The search covers 10 crystals that contain germanium. The goal is a shear modulus of 24.78 GPa, within 5.00 GPa. One by one, candidates get a MACE-MPA-0 calculation in MACE 0.3.16.

For each candidate, the volume per atom comes from earlier calculations. They are listed here.

```
candidate,structure,volume per atom (Å³)
Ta3Ru3SiGe2,P-6,15.43
Ru5Si2Ge,P2/m,13.45
Si2GePbN4O2,P1,14.47
HfTa3Si3Ge,Pm,15.91
CoPtSiGe,Pmc2_1,14.18
Nb4Co4SiGe3,P-43m,15.63
ZrGeO4,C2/m,13.46
GeC3,P-4m2,8.74
ZrSi4Ge2SnO16,Cm,9.58
SiGe2Sn3,P3m1,28.04
```

For crystals that contain germanium, earlier results point one way. When the volume per atom is larger, the shear modulus is mostly lower. That helps decide which candidate to try.

We start with HfTa3Si3Ge. The result is 87.21 GPa. To bring the value down, we need a larger volume per atom. SiGe2Sn3 has 28.04 Å³ and gives 22.11 GPa. So the search has found its crystal. It took two runs.